Among 13 crystals of space group P3m1 that contain nitrogen, we seek one with a density of 5.56 g/cm³ to within 0.20 g/cm³, calculating the density with r2SCAN+rVV10 in VASP 6.6.1 for one candidate at a time. Known values of the mean atomic mass for all candidates are summarised as follows.

| candidate | mean atomic mass (u) |
|---|---|
| AlB3Sb2N2 | 41 |
| In3B3PN5 | 40 |
| ZrTiNbN3 | 46 |
| Ga2BSbN2 | 50 |
| Al3B3As2N4 | 27 |
| AlB5Sb2N4 | 32 |
| InH2N | 33 |
| HfNbCN | 74 |
| AlB5As2N4 | 24 |
| AlB5P2N4 | 17 |
| Al2PN | 25 |
| ScAlGaN3 | 31 |
| YGa2BN4 | 37 |

The choice of candidates is guided by the observation, from earlier results for crystals of space group P3m1 that contain nitrogen, that a higher mean atomic mass tends to coincide with a higher density.

For the first candidate, Al2PN, the calculated density is 2.76 g/cm³. With the value too low, a higher mean atomic mass is sought, and ZrTiNbN3 (46 u) is selected. It returns 7.01 g/cm³. The last two results, joined by a straight line, point to a mean atomic mass of about 39 u. Among the candidates left, In3B3PN5 is nearest, with 40 u, and gives 5.81 g/cm³. As this exceeds the target, a crystal with a lower mean atomic mass is chosen next: YGa2BN4, with 37 u, which gives 5.70 g/cm³. This crystal thus satisfies the target, and the search ends after four runs in total.